Tuning the mean nearest-neighbour distance of Ti3Ta2NbC6 (P3m1) through the biaxial strain in the (0001) plane

Aim: find the biaxial strain in the (0001) plane at which Ti3Ta2NbC6 (P3m1) has a mean nearest-neighbour distance of 2.197 Å, within 0.001 Å, using PBEsol in VASP. We can run at 0, +0.8, +1.6 and +2.4 % only.

At 0 %, the first run gives 2.180 Å.
Because stretching a crystal usually moves its atoms apart, a value that is too low points to +1.6 % as the next setting. It gives 2.197 Å.
This meets the target of 2.197 Å within tolerance, and no further runs are needed.